Locating the pressure at which AlGaPN (P3m1) reaches the wanted density

At which pressure does the density of AlGaPN (P3m1) come to 3.88 g/cm³, within 0.01 g/cm³? We answer this with PET-OMat-S runs in UPET 0.3.1. The setup allows runs at 0, 1.5, 3 and 6 GPa and at no other settings.

We begin with 0 GPa, which yields 3.68 g/cm³. So far the value is too low, and pressure raises the density. This points to 3 GPa as the next setting. It gives 3.79 g/cm³. A straight line through the last two runs reaches the target at about 5.5 GPa. The nearest available setting is 6 GPa, and it gives 3.89 g/cm³. This meets the target of 3.88 g/cm³, so no further runs are needed.